Adjustment of biaxial strain in the (010) plane to reach a set volume per atom for TaNbP2 (C2)

The aim was to find the biaxial strain in the (010) plane at which the volume per atom of TaNbP2 (C2) reached 15.110 Å³, within 0.020 Å³. This was determined by calculations with LDA in SIESTA 5.4.2. The runs were restricted to the following settings: -1, -0.5, 0, +0.5 and +1 %.

The run at 0 % came first and gave 15.251 Å³. -1 % was tried next and gave 15.096 Å³. It had been chosen because the value was too high and because stretching a crystal usually gives it more volume. The result lay within the tolerance around the target of 15.110 Å³, so no further run was made.